### Volume per atom of InPtSn (half-Heusler) as a function of strain along [001] under uniaxial stress

At which strain along [001] under uniaxial stress does the volume per atom of InPtSn (half-Heusler) reach 22.128 Å³, within 0.010 Å³? PET-MAD-S 1.6 calculations in UPET answer this. The answer is limited to the computed settings, which are 0, +1.2, +2.4 and +3.6 %.

At 0 %, the starting point, the result is 22.061 Å³.

The last result is too low. As stretching a crystal usually gives it more volume, the next candidate is +1.2 %, whose run gives 22.133 Å³. With this run the target of 22.128 Å³ is reached within the tolerance, after two runs in all.